r2SCAN calculations in VASP 6.6.1 locate the biaxial strain in the (001) plane that gives ZrHfN (Pm) an in-plane stress of 2.6 GPa, within 0.5 GPa. We can run calculations only at -1.5, -0.75, +0.75 and +1.5 %.

We start at +1.5 % and obtain 5.2 GPa. The current result is too high, and more stretching needs more tensile stress. The search therefore tries -0.75 % next and obtains -2.5 GPa.

The straight line through the two latest runs hits the target at about +0.74 %. We take +0.75 %, the nearest setting, and obtain 2.6 GPa. This meets the target: +0.75 % gives 2.6 GPa, after three runs.